**Control of ionisation energy in AlN (P6_3/mmc) by thickness of a film with (11-20) faces**

This section searches for the thickness of a film with (11-20) faces that gives AlN (P6_3/mmc) an ionisation energy of 4.612 eV, with a tolerance of 0.020 eV. All runs use PBEsol, as implemented in Quantum ESPRESSO 7.5. The available settings are limited to 6.6, 9.9, 13.2 and 16.5 Å.

A first calculation at 6.6 Å gives 4.986 eV.

The value from the first run, at the end of the range, is too high. The search therefore continues on the one remaining side with 9.9 Å, which yields 4.760 eV.

Moving further in the same direction, to 13.2 Å, gives 4.661 eV.

This step was in the right direction but too short. Continuing to 16.5 Å gives 4.607 eV.

With this result inside the tolerance, the search is complete after four runs.